We ask at which biaxial strain in the (001) plane the in-plane stress of Si (diamond) reaches −1.827 GPa, within 0.300 GPa. SCC-DFTB calculations in DFTB+ answer this. Calculations are available only at -2, -1, +1 and +2 %.

The search begins at +2 %, with a result of 3.212 GPa. Because more stretching needs more tensile stress, a result that is too high points to −1 %. That setting gives −1.730 GPa. The target is reached within the tolerance. In total, two runs were made.